# Selecting one of the sheets that contain lead by electron affinity

This section searches 11 sheets that contain lead for one with an electron affinity of 4.662 eV within 0.080 eV. Each candidate's electron affinity is calculated in turn with LDA, using GPAW. Structural relaxation was carried out separately, with rev-vdW-DF2, before the present calculations were run. The band gap of each candidate is known from earlier calculations and is listed below.

\begin{tabular}{lrr}
\hline
candidate & form & band gap (eV) \\
\hline
PbI2 & 2 layers & 2.29 \\
PbBr2 & parallel, Br over Br & 2.53 \\
Sn2PbO3 & single layer & 2.57 \\
CdPbBr4 & 2 layers & 2.73 \\
BaSn2PbF8 & 2 layers & 3.86 \\
PbSeO3 & 2 layers & 3.10 \\
MgPbO2 & 4 layers & 1.93 \\
PbCl2 & parallel, Cl over Pb & 2.82 \\
GePbPBr & single layer & 0.68 \\
PbHClO & 2 layers & 2.72 \\
PbSe & 2 layers & 0.96 \\
\hline
\end{tabular}

Earlier results for sheets that contain lead show that those with a larger band gap mostly have a smaller electron affinity, and this guides the choice of candidates. First to be calculated is MgPbO2, with an electron affinity of 2.642 eV. With the value below the target, a candidate with a smaller band gap is needed, and GePbPBr (0.68 eV) gives 4.785 eV. A straight line through the two most recent results gives an estimated band gap of 0.75 eV for the target. PbSe, whose band gap of 0.96 eV is the nearest available, gives 3.757 eV. No crystal meeting the requirement was identified. The results gathered so far, together with the selection rule, indicate a band gap in the range 0.68 eV to 0.96 eV. There is no untried candidate in that range. Of the crystals examined, GePbPBr came nearest, at 4.785 eV.